**Setting the mean nearest-neighbour distance of Ga4AsP3 (Pmm2) through the choice of share of P replaced by N**

Find the share of P replaced by N for which the mean nearest-neighbour distance of Ga4AsP3 (Pmm2) is 2.153 Å, to within 0.020 Å. The mean nearest-neighbour distance comes from PBE calculations in VASP. The available settings are 0, 33.3, 66.7 and 100 %. There are no runs at any other setting.

Starting point: 0 %, which gives 2.396 Å. Too high at an extreme setting means the search can only move one way. The next run uses 66.7 % and returns 2.146 Å.

That is within the tolerance, so the search stops here. Between the runs, interpolation puts exactly 2.153 Å at roughly 64.8 %.